The search covers 10 crystals of space group P3m1 that contain phosphorus, with the aim of finding an elastic constant C44 of 52 GPa (tolerance 2 GPa). Candidates were calculated one after another with PBEsol in Quantum ESPRESSO. For each candidate, the mean nearest-neighbour distance is available from earlier calculations and is given in the following table.

```
candidate  mean nearest-neighbour distance (Å)
AlB3AsP3                                 2.031
AlGaBP3                                  2.163
InBSbP                                   2.197
Al3AsP2                                  2.381
GaAlP2                                   2.358
Al3As2P                                  2.411
Ga3As2P                                  2.401
AlGaInP3                                 2.387
AlInAsP                                  2.434
GaB2P3                                   2.017
```

The choice of candidates relied on earlier results for crystals of space group P3m1 that contain phosphorus, in which the elastic constant C44 is mostly lower where the mean nearest-neighbour distance is larger.

For GaB2P3, the first candidate, the calculated elastic constant C44 is 77 GPa.

Too high. Moving to a larger mean nearest-neighbour distance, the next candidate is InBSbP (2.197 Å), which yields 34 GPa.

A straight line through the last two points reaches the target at a mean nearest-neighbour distance of about 2.122 Å. Among the candidates not yet calculated, AlGaBP3 (2.163 Å) is closest and yields 52 GPa.

The result matches the target of 52 GPa within the tolerance, so this is the crystal sought.